Picking one of the crystals of space group Cmmm by its minimum direct gap

Out of 11 crystals of space group Cmmm, we wanted the one whose minimum direct gap is 2.83 eV, give or take 0.07 eV. Each candidate was calculated in turn with PBE, using VASP. From earlier calculations, the formation energy of each candidate is already known:

| candidate | formation energy (eV/atom) |
|---|---|
| HfTeO4 | -2.15 |
| Mg3HgO4 | -1.96 |
| Ca3CdF8 | -3.49 |
| NaLiNb2O6 | -2.52 |
| Sc3AlN4 | -1.66 |
| Zr2HfSiO8 | -3.14 |
| HfTiGe2O8 | -2.42 |
| HfTi3O8 | -3.15 |
| Ti3GeO8 | -2.66 |
| La2ScTaO7 | -3.18 |
| Hf2Sn3O10 | -2.39 |

The choice is guided by earlier results for crystals of space group Cmmm: in those, a higher formation energy mostly came with a smaller minimum direct gap.

The first candidate is Sc3AlN4, and its minimum direct gap comes out at 0.29 eV.

The value is too low. Going to a lower formation energy leads to Ti3GeO8 at -2.66 eV/atom, which gives 1.47 eV.

The result is below the target. I therefore moved to a crystal with a lower formation energy, namely La2ScTaO7 (-3.18 eV/atom), which gives 2.80 eV.

This crystal is the answer, since its result is within the tolerance of the target.